In this example we want to find the biaxial strain in the (010) plane at which the mean nearest-neighbour distance of Fe2Co3Ni6Pt (Pm) comes to 2.470 Å, within 0.002 Å. We answer this with calculations using SevenNet-0 in SevenNet 0.13.0. Only -2, -1, 0, +1 and +2 % are available as settings for the runs, and any answer must be chosen from among them.

We begin with a first run at 0 %, which gives 2.452 Å. Because the current value is too low, we need to push it the other way. Here a basic physical fact helps: stretching a crystal usually moves its atoms apart. Following it, we choose +2 % and obtain 2.471 Å. The result lies within the tolerance, which means the search is finished. Reaching 2.470 Å took two runs.